# Screening crystals of space group P2_1/c by their minimum direct gap

The task is to find, among 8 crystals of space group P2_1/c, a crystal whose minimum direct gap is 5.75 eV, allowing a deviation of 0.10 eV. We calculate the candidates one after another with PBE+D3(BJ) in GPAW 26.7.0. Before these calculations were made, the structures were relaxed with PBEsol.

The following table lists the known mean atomic mass of each crystal.

| candidate | mean atomic mass (u) |
|---|---|
| LiBO2 | 12.4 |
| Zn3N2O8 | 27.1 |
| SiGeO4 | 27.5 |
| GeSnO4 | 42.6 |
| SrGa2As2 | 75.4 |
| CaGa2As2 | 65.9 |
| Zn3P2O8 | 29.7 |
| BaGa2As2 | 85.3 |

Within crystals of space group P2_1/c, earlier results show that the minimum direct gap is mostly smaller when the mean atomic mass is higher. This observation guides the choice that follows. A first calculation is made for GeSnO4. The result is 1.04 eV. Because this is too low, the next run is for LiBO2, a crystal with a lower mean atomic mass (12.4 u). It yields 5.71 eV. This crystal meets the target within the tolerance, which concludes the search.